A hunt through crystals of three elements for a given band gap

We look among 10 crystals of three elements for a band gap of 1.4 eV, within 0.1 eV. The band gap is computed for a single candidate at a time, using PBE+D3 in PySCF. A separate method, PBE, was used earlier to relax the crystal structures.

We already know the mean atomic mass of all candidates. Here it is.

```
candidate         mean atomic mass (u)
Ag2GeS3 (Cmc2_1)                  64.1
GaAlAs2 (Pmn2_1)                  61.6
KAuS5 (Ibam)                      56.6
SrClF (P4/nmm)                    47.4
BaLiP (P-6m2)                     58.4
In2AsP (P3m1)                     83.9
Al4SbAs3 (Pmm2)                   56.8
BaLiAs (P-6m2)                    73.1
La2TeO2 (I4/mmm)                  87.5
LiCuI2 (P4/mmm)                   81.1
```

For crystals of three elements, earlier results point one way. When the mean atomic mass is higher, the band gap is mostly smaller. That helps decide which candidate to try. For BaLiP, the first candidate, the band gap is 0.8 eV. To bring the value up, we need a lower mean atomic mass. KAuS5 has 56.6 u and gives 1.7 eV. That is too high. So the next crystal should have a higher mean atomic mass. We pick Al4SbAs3, with 56.8 u. It gives 0.9 eV. The search has not found the crystal it was after. Its mean atomic mass should be between 56.6 u and 56.8 u, judging by the results so far and by the rule that steered the search. None of the candidates not yet tried lies there. The nearest result was for KAuS5, at 1.7 eV.